## Control of volume per atom in SrTi2SnO6 (P4/mmm) by pressure

We determine, with PBEsol calculations in VASP 6.6.1, the pressure that brings the volume per atom of SrTi2SnO6 (P4/mmm) to 11.410 Å³ within 0.020 Å³. The available settings are limited to 0, 2, 4 and 8 GPa.

We start at 0 GPa, which gives 11.858 Å³. It is known that pressure lowers the volume per atom. With the value so far too high, the search moves to 2 GPa, which yields 11.735 Å³. A straight line through the last two runs reaches the target at about 7.3 GPa. The nearest available setting is 8 GPa, which gives 11.403 Å³. The result lies within the tolerance, so the search stops here.